Calculations with PBEsol, performed in the unnamed plane-wave code, are used to determine the biaxial strain in the (100) plane at which the strain normal to the plane of Co2AuSn (P4/mmm) equals -0.9 % to within 0.2 %. Calculations are available only at the following settings: -2, -1, +1 and +2 %.

The initial setting is +2 %. This gives -1.8 %. The result up to this point is too low. Given that a crystal that is stretched in a plane usually gets thinner across it, the setting +1 % is examined next. It gives -0.9 %. The result lies within the tolerance, so the search is concluded.